The task is to pick, from 14 crystals that contain arsenic, a crystal whose volume per atom is 20.036 Å³, give or take 0.600 Å³. Each candidate is calculated in turn with PBEsol+D3(BJ), using GPAW 26.7.0. To guide the search, we can use the mean atomic mass, which is known for all candidates. Here it is:

| candidate | mean atomic mass (u) |
|---|---|
| Ga3AsP2 (P3m1) | 57.67 |
| GaIn5As3P3 (P3m1) | 80.13 |
| MgSiAs2 (I-42d) | 50.56 |
| Al3AsP2 (I-4m2) | 36.30 |
| In2SbAs (R3m) | 106.58 |
| Mg3As2 (P-3m1) | 44.55 |
| AlIn2Sb2As (P3m1) | 95.84 |
| InAs (zinc blende) | 94.87 |
| ZnSiAsP (P3m1) | 49.84 |
| AlGa3AsP3 (Cm) | 50.50 |
| AlGa2As2P (Imm2) | 57.87 |
| B3SbAsP (P3m1) | 43.35 |
| GaBAsN (P-6m2) | 42.37 |
| AlGaIn2As4 (P-42m) | 78.25 |

When we choose among the candidates, a pattern from earlier results helps. In crystals that contain arsenic, those with a higher mean atomic mass mostly also have a larger volume per atom.

Our first choice is AlGa2As2P, and the calculation gives 21.580 Å³. The result is above the target. Moving to a lower mean atomic mass leads to AlGa3AsP3, whose mean atomic mass is 50.50 u. The calculation gives 20.652 Å³. A straight line through the last two results puts the target at a mean atomic mass of about 45.61 u. Of the candidates left, Mg3As2 comes nearest, with 44.55 u, and it gives 20.125 Å³. This falls within the tolerance, so the search is complete after three runs, and this crystal is our answer.